**Crystals of two elements: finding a match for a target bulk modulus**

The question is which of 16 crystals of two elements reaches a bulk modulus of 159.56 GPa, give or take 8.00 GPa. Each candidate gets its own AM05 calculation in SIESTA 5.4.2.

The table below collects the mean nearest-neighbour distance of the candidates, as found in earlier calculations.

| candidate | structure | mean nearest-neighbour distance (Å) |
|---|---|---|
| SnTe | rock salt | 3.17 |
| InAs | wurtzite | 2.65 |
| SrTl | CsCl type | 3.51 |
| TiO | Pm-3m | 2.02 |
| CaPd2 | cubic Laves | 2.84 |
| AlN | wurtzite | 1.89 |
| Si3Ge | P-4m2 | 2.38 |
| AlSb | wurtzite | 2.68 |
| Ti2Ni | antifluorite | 2.49 |
| NaIn3 | Cu3Au type | 3.29 |
| CuH | rock salt | 1.91 |
| NaSn3 | Cu3Au type | 3.33 |
| InSb | wurtzite | 2.84 |
| YAs | rock salt | 2.88 |
| SrLa | R-3m | 3.85 |
| WN2 | P6_3/mmc | 1.64 |

For crystals of two elements, a larger mean nearest-neighbour distance has mostly gone with a lower bulk modulus in earlier results, so that's a useful guide here. The first candidate is WN2, which gives 379.07 GPa. Since the result is above the target, we pick NaIn3 with its larger mean nearest-neighbour distance of 3.29 Å. That gives 31.30 GPa. A linear estimate from the last two runs points to a mean nearest-neighbour distance of around 2.68 Å. So next is AlSb, at 2.68 Å, and the result is 53.04 GPa. Too low. Next is CuH, whose mean nearest-neighbour distance is smaller at 1.91 Å, and it gives 158.41 GPa. That matches the target of 159.56 GPa within the tolerance, so this crystal is the one we wanted.